I wanted to find the thickness of a film with (110) faces at which CdSe (zinc blende) has a minimum direct gap of 1.784 eV (tolerance 0.050 eV), so I ran GPAW with HSE06@PBE at several settings. Before these calculations I had relaxed the crystal structures with PBEsol. I can't choose the setting freely. The runs can be done at 4.3, 8.6, 12.9 and 17.2 Å and at no other values.

I began with 8.6 Å, which gave 2.155 eV. Since the value was too high and one run says nothing about the direction, I checked 12.9 Å too and found 1.916 eV.

That moved toward the target, though not enough. I continued to 17.2 Å and got 1.772 eV. That falls within the tolerance, so I did not need further runs. It took three runs in all.